The task is to find, among 11 crystals that contain magnesium, one with a minimum optical phonon frequency of 122.0 cm⁻¹ ± 4.0 cm⁻¹. The candidates are calculated one after another with rigid-ion Morse in LAMMPS. Earlier calculations have already determined the bulk modulus of each candidate. These values are listed here.

| candidate | bulk modulus (GPa) |
|---|---|
| MgTiO3 (C2/m) | 138.4 |
| Mg4TiSiO8 (P3m1) | 104.6 |
| Mg2Sc3AlO8 (R-3m) | 169.2 |
| Mg4ZrTiO8 (C2/m) | 145.7 |
| Mg6ZnO7 (C2/m) | 171.1 |
| Mg2ZrO4 (Imma) | 145.2 |
| MgZnO2 (Cm) | 133.6 |
| MgCo7O8 (P3m1) | 117.2 |
| Mg3NiSi2O8 (Pmc2_1) | 126.0 |
| Mg4SiGeO8 (I-4) | 112.9 |
| Mg4Zn3O7 (R3m) | 177.2 |

For crystals that contain magnesium, earlier results indicate that a higher bulk modulus mostly goes with a higher minimum optical phonon frequency. The search uses this relation.

We start with Mg4TiSiO8, which gives 69.7 cm⁻¹. The result is below the target. The next candidate should have a higher bulk modulus, and MgZnO2 (bulk modulus 133.6 GPa) gives 120.9 cm⁻¹. The search ends with MgZnO2, which gives 120.9 cm⁻¹, close enough to 122.0 cm⁻¹. This took two runs.